Which strain along [001] under uniaxial stress gives CdO (rock salt) a maximum zone-centre phonon frequency without LO shift of 272 cm⁻¹, to within 1 cm⁻¹? This is determined by calculations with PBEsol in VASP 6.6.1. Only the settings 0, +0.75, +1.5 and +2.25 % are available for runs.

Run 1, at +2.25 %: 279 cm⁻¹.

Because the first run sat at the edge of the range and its value was too high, the search can only move in one direction. +1.5 % is next and yields 272 cm⁻¹.

This matches the target within tolerance. Two runs in total.